### Finding a crystal of the right transverse speed of sound among crystals of space group C2/c

We search 11 crystals of space group C2/c for a transverse speed of sound of 2.787 km/s, within 0.080 km/s, calculating one candidate at a time with MACE-MPA-0 in MACE.

Each candidate's mean atomic mass is known already. These values are listed below.

```
candidate  mean atomic mass (u)
LaNbSe4                    91.3
ZrHfTiN3                   59.9
SrCa2Te3                   91.8
Zn3Sb2O8                   43.7
HfSi2O6                    36.7
ScNbO4                     33.6
AlCo2Cu                    52.1
LuYSi2O7                   39.3
Sr2MgPd2                   82.5
ZrSi2O6                    27.0
FeH2SeO5                   24.1
```

Earlier results for crystals of space group C2/c show that those with a higher mean atomic mass mostly have a lower transverse speed of sound, and we use this to guide the choice of the next candidate. For the first candidate, HfSi2O6, the calculation gives 3.404 km/s. Since the result is above the target, we turn to a crystal with a higher mean atomic mass, namely AlCo2Cu (52.1 u). It gives 2.813 km/s. This is the crystal we were looking for, so the search ends here after two runs.